For ZrHf3Se8 (Amm2), the biaxial strain in the (001) plane that gives a volume per atom of 22.863 Å³, within 0.020 Å³, is sought with PBEsol calculations in the unnamed code. Runs can be made at -1.5, -1, -0.5 and 0 % and at no other settings.

At 0 %, the result is 23.035 Å³. The value so far is too high. Since stretching a crystal usually gives it more volume, the next run uses -0.5 %, which gives 22.875 Å³. That is close enough to 22.863 Å³, within tolerance, so no further run is made.